**The biaxial strain in the (001) plane at which Pt8Si5Ge3 (Pm) attains a prescribed density**

The question is at which biaxial strain in the (001) plane the density of Pt8Si5Ge3 (Pm) reaches 12.33 g/cm³, within 0.01 g/cm³. It is answered by calculations with SevenNet-l3i5 in SevenNet 0.13.0. At settings other than -1, -0.5, 0, +0.5 and +1 %, no runs could be done.

A first run is made at 0 %. It gives 12.40 g/cm³. The current result is too high, and stretching a crystal usually lowers its density. This fixes the side on which the next setting is chosen. At +1 % the calculation gives 12.33 g/cm³. This lies within the tolerance, and the search ends after two runs.